Search over biaxial strain in the (0001) plane for a target volume per atom of LiOsO3 (R-3c)

This search looks for the biaxial strain in the (0001) plane at which LiOsO3 (R-3c) reaches a volume per atom of 9.75 Å³, within 0.02 Å³. I ran the calculations with PBEsol in Quantum ESPRESSO. In this setup, runs are possible only at -3, -1.5, 0, +1.5 and +3 %.

The first run, at +3 %, gave 9.99 Å³.

The last value was too high. Because stretching a crystal usually gives it more volume, I chose 0 % for the next run, and it gave 9.75 Å³. With 9.75 Å³ at 0 %, the target of 9.75 Å³ is met after two runs.